## Reaching a chosen electronic permittivity in LaAgO2 (P6_3/mmc) by adjusting the pressure

This work finds, by BLYP calculations with the unnamed plane-wave code, the pressure for which the electronic permittivity of LaAgO2 (P6_3/mmc) equals 4.612 to within 0.020. Runs are available at 0, 5, 10 and 20 GPa and at no intermediate values.

Starting from 0 GPa, the result is 4.512. An initial calculation at the limit of the range gave a value below the target. Only settings in one direction are therefore left, and 5 GPa follows with 4.615. Agreement with the target of 4.612 is within the tolerance, which concludes the search after two runs.